### Setting the band gap of Ga2SeS (R3m) by varying the biaxial strain in the (0001) plane

The task is to find the biaxial strain in the (0001) plane that brings the band gap of Ga2SeS (R3m) to 1.282 eV, within 0.020 eV. Each run is a calculation with r2SCAN+D3(BJ) in VASP 6.6.1. The choice of setting is limited. A run can be made at -1, 0, +1 and +2 % only.

The first setting is 0 %. It gives 1.668 eV. So far the value is too high. To learn which way to go, we calculate at +2 % as well. This gives 1.284 eV. With 1.284 eV at +2 %, the target is met. The search is finished after two runs.